Which of these 12 crystals that contain sodium has a band gap of 3.20 eV, within 0.20 eV? To find out, we calculate the band gap candidate by candidate, with mBJ in VASP 6.6.1. Before these calculations, the structures were relaxed with a different method, PBE.

Each candidate comes with a known mean atomic mass, listed here.

| candidate | structure | mean atomic mass (u) |
|---|---|---|
| Cs2NaGaF6 | Fm-3m | 47.25 |
| Na2TaNbO6 | P4/mmm | 41.58 |
| Na2Bi2SeS3 | Imm2 | 79.89 |
| NaBeAs | half-Heusler | 35.64 |
| NaCrSe2 | C2/m | 58.23 |
| Na2In2SeO3 | Imm2 | 50.32 |
| Na2TaNbO6 | R3 | 41.58 |
| NaZnP2HO7 | P-1 | 21.94 |
| KNaPt4Se3S3 | Cm | 97.96 |
| Na3CuO2 | R-3c | 27.42 |
| NaLiGe2 | C2/c | 43.80 |
| NaNO3 | R-3c | 17.00 |

In earlier results for crystals that contain sodium, crystals whose mean atomic mass is higher mostly have a band gap that is smaller. This gives us a reasonable order in which to try the candidates. Our starting candidate is NaCrSe2. Its band gap turns out to be 1.74 eV. We are below the target, and a crystal with a lower mean atomic mass comes next: NaLiGe2, at 43.80 u. Its result is 0.51 eV. For NaLiGe2, the value went the wrong way, contrary to the rule of thumb. The mean atomic mass evidently does not decide everything, and the search goes on. We are below the target, and a crystal with a lower mean atomic mass comes next: NaZnP2HO7, at 21.94 u. Its result is 7.19 eV. A linear estimate gives a mean atomic mass of about 35.00 u. Among the remaining candidates, NaBeAs comes closest at 35.64 u. It gives 2.43 eV. From a linear estimate based on the last two runs, the target should lie at a mean atomic mass near 33.42 u. The closest candidate left is Na3CuO2, with 27.42 u. Its result is 3.12 eV. This crystal is the one we were looking for, so the search ends here.